# On finding a specified maximum zone-centre phonon frequency without LO shift among crystals that contain tellurium

This section searches 13 crystals that contain tellurium for a maximum zone-centre phonon frequency without LO shift of 240.1 cm⁻¹ within 10.0 cm⁻¹, calculating one candidate at a time with PBEsol in GPAW 26.7.0. From earlier calculations, the mean nearest-neighbour distance of the candidates is as follows.

```
candidate  structure  mean nearest-neighbour distance (Å)
GaCuTeS          R3m                                2.360
Cd2TeSe         P3m1                                2.675
Mg2TeS          P3m1                                2.532
ZnPb2Te2S      P-3m1                                2.901
Mg4As2Te       P-6m2                                2.584
GeBiTe2         P2/m                                3.090
Hg4Te3Se       P-4m2                                2.768
ZnHg2Te2S       Imm2                                2.606
FeTeSe        Pmn2_1                                2.398
GaIn3Te4        Cmmm                                3.011
HgTe          P3_121                                2.744
CdSnTe2       P4/mmm                                3.059
Ca2MgTe3       P-3m1                                3.056
```

In earlier results for crystals that contain tellurium, the mean nearest-neighbour distance and the maximum zone-centre phonon frequency without LO shift mostly move in opposite directions, a larger mean nearest-neighbour distance corresponding to a lower maximum zone-centre phonon frequency without LO shift. This trend directs the search. GeBiTe2 is calculated first and gives 119.7 cm⁻¹. Too low a result calls for a smaller mean nearest-neighbour distance. The candidate Hg4Te3Se, at 2.768 Å, gives 149.1 cm⁻¹. This is too low, so a crystal with a smaller mean nearest-neighbour distance is taken next: Mg2TeS, with a mean nearest-neighbour distance of 2.532 Å. It gives 344.1 cm⁻¹. A linear estimate from the last two results puts the target near a mean nearest-neighbour distance of 2.658 Å. The closest remaining candidate is Cd2TeSe, with 2.675 Å, which yields 176.3 cm⁻¹. A straight line through the last two results places the target at a mean nearest-neighbour distance of about 2.621 Å. Of the remaining candidates, ZnHg2Te2S comes nearest (2.606 Å), and it gives 232.5 cm⁻¹. The crystal sought has thereby been found, after five runs in total.